**Crystals of two elements: identification of a crystal with a target volume per atom**

Among 10 crystals of two elements, one with a volume per atom of 15.7 Å³ (tolerance 0.1 Å³) is sought. Each candidate is calculated in turn at the r2SCAN level in VASP.

The table below gives the mean atomic mass for each candidate.

```
candidate   structure  mean atomic mass (u)
HfSi2            Cmcm                 78.22
Ti3C2           P-3m1                 33.52
PtAs3      Cu3Au type                104.96
ZnS2         fluorite                 43.17
ScIn3      Cu3Au type                 97.35
InP3       Cu3Au type                 51.94
TiAl2            Cmmm                 33.94
GaAs        CsCl type                 72.32
AlAs        NiAs type                 50.95
Al3Cu            P4mm                 36.12
```

Earlier results show that volumes per atom of crystals of two elements mostly rise with their mean atomic masses. The choice of candidates follows this. Ti3C2 is calculated first and gives 12.1 Å³. The result falls short of the target. The next candidate has a higher mean atomic mass: GaAs (72.32 u), which gives 18.4 Å³. A linear estimate from the last two results gives a mean atomic mass of roughly 55.69 u. The closest remaining candidate is InP3 (51.94 u), with a result of 17.8 Å³. The result exceeds the target. The next candidate has a lower mean atomic mass: TiAl2 (33.94 u), which gives 15.7 Å³. With this result the target of 15.7 Å³ is met. This is the crystal sought.